Selection of films that contain molybdenum by surface energy

For 10 films that contain molybdenum, the surface energy is calculated successively with PBE in Quantum ESPRESSO 7.5 until one is found with a value of 1.84 J/m², within 0.04 J/m².

The table below lists the mean nearest-neighbour distance of every candidate, taken from earlier calculations.

| candidate | crystal structure | film | mean nearest-neighbour distance (Å) |
|---|---|---|---|
| WMoSi2Ge2(010) | Cmmm | 4.0 Å | 2.5623 |
| W6Mo(11-20) | R-3 | 11.9 Å | 2.6482 |
| TiMoSi2(100) | Pmn2_1 | 5.9 Å | 2.4565 |
| CoMo2S4(100) | C2/m | 16.9 Å | 2.2991 |
| W2MoSi5Ge(010) | Cm | 9.2 Å | 2.5411 |
| MoN(11-20) | WC type | 10.1 Å | 2.1342 |
| CoMoSi(110) | half-Heusler | 9.8 Å | 2.3315 |
| WMoSi4(100) | C2/m | 11.8 Å | 2.5653 |
| MoSi2C3(010) | Imm2 | 4.8 Å | 1.8250 |
| TaMo4(010) | Fmmm | 6.8 Å | 2.7053 |

The choice of candidates rests on earlier findings for films that contain molybdenum, according to which their mean nearest-neighbour distances and surface energies mostly increase together.

1. The first candidate is WMoSi4(100), and its surface energy comes out at 2.42 J/m².
2. Since the value exceeds the target, the search turns to a crystal with a smaller mean nearest-neighbour distance, namely CoMo2S4(100) (2.2991 Å). The result is 2.28 J/m².
3. This result is too high, so a crystal with a smaller mean nearest-neighbour distance is taken next: MoN(11-20), whose mean nearest-neighbour distance is 2.1342 Å. It gives 1.85 J/m².

The value lies within the tolerance of the target, and the crystal sought has been identified after three runs.